This entry determines the biaxial strain in the (001) plane at which the density of SiGe (zinc blende) reaches 4.006 g/cm³, within 0.007 g/cm³, using Tersoff calculations in LAMMPS. Runs exist for -1.5, -0.75, 0, +0.75 and +1.5 % only.

At -0.75 %, the starting point, the result is 3.966 g/cm³. The value so far is too low. Since stretching a crystal usually lowers its density, the next setting is -1.5 %, on the side this points to. It gives 4.002 g/cm³. That result meets the target of 4.006 g/cm³ within the tolerance, so no further runs are needed.